For Zn2CdHg2S5 (Imm2), the question is which biaxial strain in the (010) plane gives a strain normal to the plane of -0.62 % within 0.10 %. Each run is a Stillinger-Weber calculation in LAMMPS 22 Jul 2025. The entries for this crystal cover -1.5, -0.75, +0.75 and +1.5 % and no other settings.

At +1.5 %, the starting point, the result is -1.14 %.

So far the value is too low. It is known that a crystal that is stretched in a plane usually gets thinner across it. Accordingly +0.75 % is tried next and yields -0.57 %.

With this run the target of -0.62 % is reached within the tolerance, after two runs in all.

By interpolation between runs, -0.62 % corresponds to roughly +0.816 %.